### In search of the right biaxial strain in the (11-20) plane: the mean nearest-neighbour distance of Li2TaNbO6 (R3)

Calculations with PBEsol, performed in VASP, are used to locate the biaxial strain in the (11-20) plane at which Li2TaNbO6 (R3) has a mean nearest-neighbour distance of 1.927 Å, within 0.001 Å. Within this study, a crystal can be computed at -2.25, -1.5, -0.75 and 0 % only.

The first run, at 0 %, gives 1.932 Å. It is well established that stretching a crystal usually moves its atoms apart. As the current result was too high, the setting -1.5 % was the sensible next choice, and it returned 1.922 Å.

A linear estimate from the two most recent results points to roughly -0.75 %. The closest setting that can be used is -0.75 %, and it yields 1.927 Å. This meets the target within the tolerance, and three runs were needed in all.